To find the biaxial strain in the (0001) plane that brings the volume per atom of Pt3Pb2TeS (R3m) to 23.86 Å³ within 0.04 Å³, runs with PET-MAD-S 1.6 in UPET 0.3.1 are made at several settings. Runs could be performed at -1.5, -0.75, 0, +0.75 and +1.5 % and at no other settings.

To begin with, a run at -0.75 % gives 23.60 Å³.

Here the value was too low, and stretching a crystal usually gives it more volume. The next setting chosen on that basis was 0 %, giving 23.87 Å³.

The result falls within the tolerance, which concluded the search.

An interpolation between the runs puts exactly 23.86 Å³ at about -0.028 %.